The task is to find, among 8 crystals that contain arsenic, a crystal whose effective electron mass is 0.31 mₑ, with a tolerance of 0.01 mₑ. Each candidate is calculated in turn using PBE in CP2K. For each candidate, the minimum direct gap is already known from previous calculations. These values are collected below.

```json
[
  {"candidate": "AlGa2As3 (Cm)", "minimum direct gap (eV)": 0.439},
  {"candidate": "Al5AsP3N (Cm)", "minimum direct gap (eV)": 0.357},
  {"candidate": "Ga3AlAs4 (P3m1)", "minimum direct gap (eV)": 0.327},
  {"candidate": "Al2Ga2AsP3 (Cm)", "minimum direct gap (eV)": 1.229},
  {"candidate": "Al2Ga3As3P2 (Imm2)", "minimum direct gap (eV)": 1.174},
  {"candidate": "NbAsO5 (Cc)", "minimum direct gap (eV)": 1.790},
  {"candidate": "Al2Ga2Sb3As (P-4m2)", "minimum direct gap (eV)": 0.360},
  {"candidate": "Al2GaIn3As3P3 (Cm)", "minimum direct gap (eV)": 0.729}
]
```

For crystals that contain arsenic, previous results indicate that the effective electron mass is mostly larger where the minimum direct gap is larger. The search makes use of this when choosing the next crystal.

1. We start with Al2GaIn3As3P3. Its effective electron mass is 0.06 mₑ.
2. As the result lies below the target, the next choice is Al2Ga3As3P2, with a larger minimum direct gap of 1.174 eV. It gives 0.08 mₑ.
3. That is too low, so the next candidate is a crystal with a larger minimum direct gap: NbAsO5, whose minimum direct gap is 1.790 eV. It gives 0.79 mₑ.
4. Assuming a straight line through the last two results gives an estimated minimum direct gap of 1.374 eV. Of the candidates still open, Al2Ga2AsP3, with 1.229 eV, is closest. It gives 0.13 mₑ.

This brings the search to a close after four runs. The target was 0.31 mₑ, and the results indicate that the wanted crystal should have a minimum direct gap between 1.229 eV and 1.790 eV. Since no untried candidate lies between these values, nothing further is computed. The best approach came from Al2Ga2AsP3, at 0.13 mₑ.